### NbN (NiAs type): search over biaxial strain in the (0001) plane for a target density

Goal: a density of 8.596 g/cm³ (within 0.030 g/cm³) for NbN (NiAs type), to be reached by adjusting the biaxial strain in the (0001) plane. All runs used r2SCAN in the unnamed plane-wave code. We could run the calculations at -2, -1, 0, +1 and +2 %, and at no other settings.

The first run, at 0 %, gave 8.331 g/cm³. So far the result was too low. It is known that stretching a crystal usually lowers its density. On that basis -1 % was chosen next. It gave 8.460 g/cm³.

Fitting a straight line to the last two runs gave about -2.1 %. The closest setting on hand, -2 %, was run next and gave 8.589 g/cm³. This result was close enough to the target of 8.596 g/cm³, within the tolerance, and the search was finished.